# Finding the pressure at which CaLiAlAg (F-43m) reaches a given change in volume per atom

We wish to determine the pressure for which CaLiAlAg (F-43m) has a change in volume per atom of -14.997 %, allowing a tolerance of 0.500 %. Each trial is a calculation with PBE, carried out in GPAW. Runs may be carried out at 2.5, 5, 7.5 and 10 GPa, and at no other settings.

We begin at 5 GPa, which yields -9.192 %. This value is too high. One run alone cannot show which way to go, so we next calculate at 7.5 GPa, with the result -12.499 %. A linear estimate from the last two results places the target near 9.4 GPa. We therefore run at 10 GPa, the nearest setting available, and obtain -15.294 %. This value is close enough to -14.997 %, and the search is complete after three runs.